I looked for the biaxial strain in the (001) plane at which the mean nearest-neighbour distance of AlGaIn2O6 (Cm) reaches 1.891 Å, within 0.001 Å, by calculating it with MACE-MPA-0 in MACE. Only -0.75, 0, +0.75 and +1.5 % can be used as settings.

Starting at 0 %, I obtain 1.889 Å. At this point the result was too low. It is known that stretching a crystal usually moves its atoms apart, so the next run used +1.5 % and gave 1.895 Å. Drawing a straight line through the two most recent results puts the target at roughly +0.50 %. The nearest setting I can use is +0.75 %. It gives 1.892 Å. This is within the tolerance of the target, so I stopped the search here.